# Selection from crystals that contain gallium by band gap

Calculations with PBE in ABINIT were performed for one candidate at a time, to identify which of 12 crystals that contain gallium has a band gap of 0.74 eV within 0.09 eV. Known values of the mean atomic mass for the candidates are as follows.

| candidate | structure | mean atomic mass (u) |
|---|---|---|
| Y2GaInO6 | P-6m2 | 46 |
| ScGaInAs3 | P3m1 | 76 |
| Ga2Cu2Pt | R3m | 92 |
| Ga6P5N | C222 | 49 |
| Na2AlGaSi4O12 | C2 | 22 |
| TiGaInAs3 | P3m1 | 76 |
| SrGaSnH | P3m1 | 69 |
| Sc2GaN3 | C2/m | 34 |
| Al4GaSbP4 | Cm | 42 |
| Ga4Sb3As | Amm2 | 90 |
| AlGaAsN | Pmm2 | 46 |
| Ga3Pt2 | P-3m1 | 120 |

The choice of candidates relied on earlier results for crystals that contain gallium, in which the band gap is mostly smaller where the mean atomic mass is higher.

The calculation for Ga4Sb3As, taken first, yields 0.00 eV. Since the value falls short of the target, TiGaInAs3 was taken next because of its lower mean atomic mass of 76 u. The result is 0.00 eV. Too low. Moving to a lower mean atomic mass, the next candidate is SrGaSnH (69 u), which yields 0.38 eV. The value lies below the target. Y2GaInO6, whose mean atomic mass is lower at 46 u, was calculated next and gives 2.19 eV. To lower the result, a candidate with a higher mean atomic mass was selected: Ga6P5N, with 49 u. It gives 0.76 eV. The result matches the target of 0.74 eV within the tolerance, so this is the crystal sought.